Which of 13 lead-doped crystals has a substitution energy of 1.071 eV, within 0.200 eV? The substitution energy was calculated for one candidate at a time with PBE in VASP 6.6.1. For each candidate, the change in volume per atom has already been calculated. These values are collected below.

\begin{tabular}{lrrr}
\hline
candidate & crystal structure & defect & change in volume (\%) \\
\hline
Zr2Rh2BiSb & R3m & Pb-doped, cell of 24 atoms & 0.08 \\
Nb & bcc & Pb-doped, cell of 32 atoms & 0.88 \\
NaBiTe2 & R-3m & Pb-doped, cell of 28 atoms & -0.02 \\
Na3Sb & P6\_3/mmc & Pb-doped, cell of 24 atoms & 1.03 \\
GeSb4Te4 & P-3m1 & Pb-doped, cell of 36 atoms & 0.12 \\
Ba2ZrTiO6 & Fm-3m & Pb-doped, cell of 40 atoms & -0.50 \\
TaNbWP3 & P3m1 & Pb-doped, cell of 24 atoms & 3.74 \\
SrCaCu2Sb2 & P-3m1 & Pb-doped, cell of 24 atoms & 4.72 \\
ScAl2InN4 & I-4 & Pb-doped, cell of 32 atoms & 1.58 \\
In2Ge2O7 & C2/m & Pb-doped, cell of 33 atoms & 1.66 \\
Al3Ga2InN6 & Cm & Pb-doped, cell of 24 atoms & 5.21 \\
Al3GaInN5 & R3m & Pb-doped, cell of 40 atoms & 1.09 \\
Al & P6\_3/mmc & Pb-doped, cell of 36 atoms & 3.11 \\
\hline
\end{tabular}

In earlier results for lead-doped crystals, crystals with a larger change in volume per atom have mostly shown a higher substitution energy. This observation is used to choose among the candidates.

The search begins with Pb-doped ScAl2InN4, which gives 2.211 eV. The value lies above the target. Pb-doped GeSb4Te4, whose change in volume per atom is smaller at 0.12 %, is therefore calculated next and gives -0.701 eV. Linear estimate from the last two points: target at a change in volume per atom of about 1.01 %. Closest remaining candidate: Pb-doped Na3Sb, at 1.03 %. Result: 1.079 eV. This crystal meets the target within the tolerance and is the one sought.